We seek the biaxial strain in the (0001) plane for which the calculated volume per atom of FeRuBi2O6 (R3) equals 12.66 Å³ within 0.01 Å³. All runs use PBE in VASP. The admissible settings are -4.5, -3, -1.5 and 0 %, and no values between them are computed.

Starting at 0 %, the calculation gives 12.83 Å³.

The current value is too high, and stretching a crystal usually gives it more volume. Accordingly, -3 % is chosen next. It gives 12.66 Å³.

The target is reached within the tolerance after two runs, and the search ends here.